I looked for the pressure that brings the c-axis product of resistivity and mean free path of MoSi2 (I4/mmm) to 37.881 ×10⁻¹⁶ Ω m², within 0.200 ×10⁻¹⁶ Ω m², using PBEsol in VASP and trying one setting after another. The settings open to us are 0, 3, 6, 9 and 12 GPa, and no other values can be run.

My starting point was 0 GPa, and the result there was 42.190 ×10⁻¹⁶ Ω m². Since the starting run sat at the extreme end of the range and its result was already too high, the search could only move the other way. I tried 3 GPa next and got 40.672 ×10⁻¹⁶ Ω m². On a straight line through the previous two points the target falls at about 8.5 GPa. Taking the nearest setting, 9 GPa, gave 38.286 ×10⁻¹⁶ Ω m². The change was in the right direction, only too small, so I moved further to 12 GPa. That gave 37.258 ×10⁻¹⁶ Ω m². The search ended without a match. The target of 37.881 ×10⁻¹⁶ Ω m² lies between the results for the neighbouring settings 9 GPa and 12 GPa, but neither comes within the tolerance. 9 GPa is the closer one, giving 38.286 ×10⁻¹⁶ Ω m². Interpolating linearly between the two, the target would be reached at about 10.2 GPa.